The question is which of 9 crystals of space group C2/m has an effective electron mass of 0.297 mₑ, within 0.030 mₑ. The effective electron mass is calculated for one candidate at a time with PBEsol in SIESTA.

The table below lists the band gap of each candidate, as obtained in earlier calculations.

```
candidate	band gap (eV)
GaAl3N4	2.887
ScAlCu2O4	2.036
CsRbLi4Cl6	5.330
Cd2HgC3N6	1.528
YSc2InN4	0.830
NaCu3S2	0.357
ZrHf2SnO8	2.233
Al3BN4	2.272
Na2CO3	4.003
```

In earlier results for crystals of space group C2/m, the effective electron masses and band gaps mostly rise together: a larger band gap goes with a larger effective electron mass. The search draws on this.

The search starts with Al3BN4, for which the calculation gives 0.957 mₑ. To bring the result down, a candidate with a smaller band gap is needed. The next calculation is for NaCu3S2, with a band gap of 0.357 eV, and gives 0.194 mₑ. From the last two results, a straight line gives a band gap of about 0.616 eV as the estimate for the target. The candidate closest to it among those remaining is YSc2InN4 (0.830 eV), for which the calculation gives 0.417 mₑ. After three runs, the search ends without a crystal at the target of 0.297 mₑ. The results obtained and the search rule place the expected band gap between 0.357 eV and 0.830 eV, but no candidate that remains untested lies in that range. The nearest value was recorded for NaCu3S2, at 0.194 mₑ.